The search covers 13 crystals that contain indium. Goal: a band gap of 0.60 eV, within 0.04 eV. Each candidate is run separately with RPBE in PySCF. Geometries were taken from PBEsol relaxations done before these calculations.

Known in advance, the mean atomic mass of each candidate is listed below:

| candidate | structure | mean atomic mass (u) |
|---|---|---|
| AlGaIn2S6 | R3 | 51.9 |
| GaInS3 | R32 | 56.1 |
| InAuSb2 | P3m1 | 138.8 |
| GaInAsN | P3m1 | 68.4 |
| AlIn4Sb4P | P4mm | 100.4 |
| La3InN | Pm-3m | 109.1 |
| AlIn2As3 | Cc | 80.2 |
| GaInSb2 | P-4m2 | 107.0 |
| YGaIn2N4 | P3m1 | 55.5 |
| GaIn2BN4 | P3m1 | 45.8 |
| YGa3In2N6 | P31m | 51.0 |
| GaInS3 | R3c | 56.1 |
| Sc5InN6 | P2/m | 35.3 |

Among crystals that contain indium, those with a higher mean atomic mass mostly have a smaller band gap, according to earlier results. The choice follows that.

A first run on AlIn2As3 returns a band gap of 0.49 eV. To bring the value up, the next candidate has a lower mean atomic mass: GaInAsN (68.4 u). It returns 0.00 eV. Mean atomic mass pointed one way, but the result for GaInAsN went the other. The rule of thumb has limits. To bring the value up, the next candidate has a lower mean atomic mass: GaIn2BN4 (45.8 u). It returns 0.28 eV. Too low. A crystal with a lower mean atomic mass comes next: Sc5InN6, at 35.3 u. It gives 0.56 eV. Sc5InN6 meets the target with 0.56 eV, after four runs.